Matching a wanted volume per atom within crystals that contain nitrogen

I wanted to find, among 14 crystals that contain nitrogen, one with a volume per atom of 10.48 Å³ give or take 0.60 Å³. Each candidate was calculated in turn with PBE in VASP.

These are the candidates and their mean atomic mass, which I already had.

```
candidate   structure  mean atomic mass (u)
Ta3B2N           P6mm                    96
BeHN2            R-3m                    10
Hf2NbN2        P6/mmm                    96
AlGa5N6          P3m1                    38
Mg3ZrN3        P6/mmm                    29
Hf3AlN4         Pm-3m                    77
AlN            Cmc2_1                    20
Al2BN3             Cm                    18
ZnNi3N          Pm-3m                    51
Na4IN           F-43m                    39
Tm2N             C2/m                   117
Al3AsN2         I-4m2                    31
Sr4SnN4           P-1                    58
Zr3N       Cu3Au type                    72
```

Earlier results for crystals that contain nitrogen suggest that the volume per atom is mostly larger when the mean atomic mass is higher. That guided my choice.

I started with Ta3B2N, which gives 14.51 Å³. With the value too high, the next candidate is Zr3N, with a lower mean atomic mass (72 u). It yields 17.28 Å³. That result for Zr3N goes against the trend, so the mean atomic mass alone doesn't decide it. I continued from this point. Since the value is too high, the next choice is Al3AsN2, whose mean atomic mass is lower at 31 u. The result is 13.99 Å³. This is too high, so a crystal with a lower mean atomic mass is next: BeHN2, with 10 u. It gives 6.09 Å³. Fitting a straight line to the last two results, the target should be at a mean atomic mass of roughly 22 u. The closest remaining candidate is AlN (20 u), which gives 10.64 Å³. This is the one, and the search ends here.